# Adjusting the strain along [0001] under uniaxial stress to set the density of Ga2In2AsP3 (R3m)

For Ga2In2AsP3 (R3m), we searched for the strain along [0001] under uniaxial stress yielding a density of 4.56 g/cm³ within 0.01 g/cm³, with each run calculated at the MACE-MPA-0 level in MACE. Runs can be carried out only at -3, -1.5, 0, +1.5 and +3 %, with no intermediate settings.

Starting at −1.5 %, we obtain 4.59 g/cm³.

So far the value is too high. It is known that stretching a crystal usually lowers its density, and the search therefore continues with 0 %, for which we obtain 4.56 g/cm³. This agrees with the target of 4.56 g/cm³ within the tolerance, and the search therefore ends here.